For a set of 10 crystals of space group P-62m, a candidate with an elastic constant C44 of 113.44 GPa, within 4.00 GPa, was sought. The calculations were performed with UPET and PET-OMat-S, one candidate at a time. Values of the mean nearest-neighbour distance are available from earlier calculations for all candidates and are collected in the following table.

| candidate | mean nearest-neighbour distance (Å) |
|---|---|
| FeCoP | 2.212 |
| Ti3Mo3SiGe2 | 2.580 |
| Ca3Ag3SbAs2 | 2.901 |
| Zr3Ti3SiGe2 | 2.690 |
| Mn2NiPdSb2 | 2.627 |
| MnFeP | 2.291 |
| Ti3V3Si2Ge | 2.537 |
| Cs3NbAl2Si3 | 3.005 |
| Sc3Al3Ga2Ru | 2.677 |
| Ga2Ni6P | 2.307 |

Earlier results for crystals of space group P-62m show that those with a larger mean nearest-neighbour distance mostly have a lower elastic constant C44. This trend was used to guide the choice of candidates. The calculation for Ti3Mo3SiGe2, chosen as the first candidate, yielded 76.22 GPa. A crystal with a smaller mean nearest-neighbour distance was required, since the result was too low. For MnFeP, with 2.291 Å, the calculation yielded 113.41 GPa. Since this result lies within the tolerance, the search was concluded with this crystal.